## Setting the Debye temperature of CoSi2 (fluorite) by varying the pressure

Which pressure gives CoSi2 (fluorite) a Debye temperature of 548.53 K, within 0.60 K? We address this with PBEsol calculations in VASP. Calculations are available only at 0, 1.5, 3 and 4.5 GPa.

The first run, at 0 GPa, gives 544.36 K. A value that is too low results from the first, extreme setting. Only the settings on one side stay in play. 3 GPa follows and gives 552.44 K.

We draw a straight line through the last two results. It reaches the target at about 1.5 GPa. At 1.5 GPa, the nearest option, we obtain 548.36 K. The search is complete after three runs, as this result lies within the tolerance.